## Screening of crystals that contain oxygen for a target band gap

To identify which of 12 crystals that contain oxygen reaches a band gap of 4.64 eV within 0.20 eV, the band gap is calculated candidate by candidate with HSE06@PBE as implemented in GPAW. Prior to these calculations, the structures were relaxed with PBEsol.

Each candidate's mean atomic mass, already known, is given in the table below.

\begin{tabular}{lrr}
\hline
candidate & structure & mean atomic mass (u) \\
\hline
ZrHgCO & P3m1 & 80.0 \\
HfSi2GeO8 & Pm & 36.3 \\
Lu2Sn2O7 & C2/m & 63.6 \\
Ca2Hf4ZnSnO12 & Immm & 58.5 \\
Zn4AsPH2O10 & P1 & 29.4 \\
Ta2PbO6 & P-31m & 73.9 \\
BiAsO4 & I-4 & 58.0 \\
SiO2 & Pna2\_1 & 20.0 \\
BaMgCdTeO6 & F-43m & 49.8 \\
SiP2O7 & P6\_3/m & 20.2 \\
Rb2NaAuO & P4/mmm & 81.4 \\
Nb2Cd2O7 & Fd-3m & 47.5 \\
\hline
\end{tabular}

Earlier results indicate that, within crystals that contain oxygen, the band gap mostly falls as the mean atomic mass rises: those with a higher mean atomic mass have a smaller band gap. The search was directed on this basis.

1. For Nb2Cd2O7, the first crystal calculated, the band gap comes out as 3.63 eV.
2. The result lies below the target. Accordingly, Zn4AsPH2O10, whose mean atomic mass of 29.4 u is lower, is calculated next and gives 4.83 eV.

The target of 4.64 eV is reached within the tolerance, and the search was completed after two runs with this crystal.